The question is which of 10 crystals with the cubic perovskite structure has a maximum zone-centre phonon frequency without LO shift of 495.45 cm⁻¹, within 20.00 cm⁻¹. The maximum zone-centre phonon frequency without LO shift is calculated with PBEsol in Quantum ESPRESSO, one candidate at a time.

For each candidate, the bulk modulus is known from earlier work. The table lists them.

| candidate | bulk modulus (GPa) |
|---|---|
| SrHfSe3 | 69 |
| RbCdBr3 | 29 |
| SrTaO3 | 198 |
| LaGaO3 | 195 |
| CsCaF3 | 53 |
| TiGeO3 | 197 |
| SrTiO3 | 184 |
| SrHfS3 | 82 |
| SrHfO3 | 173 |
| LiZnF3 | 84 |

Among crystals with the cubic perovskite structure, a higher bulk modulus has mostly gone together with a higher maximum zone-centre phonon frequency without LO shift in earlier results, and we can use that to pick candidates.

The first candidate is LaGaO3, and its maximum zone-centre phonon frequency without LO shift comes out at 658.25 cm⁻¹.

That is too high, so the next candidate should have a lower bulk modulus: SrHfO3, with 173 GPa. It gives 597.48 cm⁻¹.

Too high. A lower bulk modulus should help, so LiZnF3 is next, with a bulk modulus of 84 GPa, and it gives 495.14 cm⁻¹.

So this crystal is the one, found after three runs.